At which pressure does the isotopically pure lattice thermal conductivity at 300 K of Mg2ZnCdO4 (R-3m) reach 9.45 W/(m K), within 0.30 W/(m K)? PBEsol calculations in VASP answer this. Calculations are available only at the following settings: 0, 5, 10 and 15 GPa.

The search begins at 0 GPa, with a result of 7.13 W/(m K).

Because the first setting lay at the limit of the range and the value came out too low, only one side is left to search. The run at 5 GPa gives 9.28 W/(m K). This is within the tolerance, which ends the search after two runs.